The aim of this search is to find the pressure at which the maximum zone-centre phonon frequency without LO shift of Al2O3 (R-3c) reaches 756.94 cm⁻¹, within 2.00 cm⁻¹. Each run is a PBEsol calculation in GPAW. Only the settings 0, 2, 4 and 6 GPa can be computed.

Starting at 0 GPa, the calculation returns 732.36 cm⁻¹. The first run used the setting at one end of the available range, and its result was too low. Only settings on one side of it remain, so the next run uses 2 GPa, which gives 741.98 cm⁻¹. A straight line through the last two runs reaches the target at about 5.1 GPa. The nearest available setting is 6 GPa, which gives 761.21 cm⁻¹. The target falls between the results for 2 GPa and 6 GPa, so a setting between them is chosen next: 4 GPa, which gives 751.68 cm⁻¹. At this point the search stops with no match. The results for 4 GPa and 6 GPa enclose the target of 756.94 cm⁻¹, but both lie outside the tolerance, and no setting exists between them. The closest result belongs to 6 GPa, which gives 761.21 cm⁻¹. A straight line through the two results meets the target at about 5.1 GPa.